The band gap of WMoSe2S2 (P-6m2) is to be brought to 2.023 eV, within 0.005 eV, by varying the strain along [1-100] under uniaxial stress. Each run is a PBE0 calculation in PySCF 2.15.1. Structures had been relaxed with PBE+D3(BJ) before these calculations. Only the settings -0.75, 0, +0.75 and +1.5 % are available for runs.

The search starts at 0 %, which gives 2.047 eV. Too high. With one run the direction is unknown, so a second run is made at −0.75 %. It gives 2.052 eV. Since the last step led away from the target, the search turns to +1.5 %, which gives 1.954 eV. With the target between the results at 0 % and +1.5 %, the next setting is +0.75 %, giving 2.025 eV. That is within the tolerance. The search stops here, after four runs. Interpolation between the runs puts exactly 2.023 eV at about +0.771 %.